## Finding the biaxial strain in the (0001) plane that gives NiCl2 (R-3m) a chosen band gap

Using VASP with r2SCAN, we search for the biaxial strain in the (0001) plane at which the band gap of NiCl2 (R-3m) equals 2.12 eV within 0.01 eV. Structural relaxation was done beforehand, with PBE+D3(BJ). The runs are restricted to -4.5, -3, -1.5 and 0 %, and no other settings can be used.

At 0 %, the first calculation gives 2.15 eV. At the extreme setting the value is too high. With no setting further out to try, the search has to continue on the opposite side, and -1.5 % is the next candidate. Its result is 2.08 eV. The target of 2.12 eV lies between the results for -1.5 % and 0 %, which are neighbouring settings, but neither result falls within the tolerance. The closer of the two is 0 %, with 2.15 eV. A straight line between the two results would reach the target at about -0.6 %.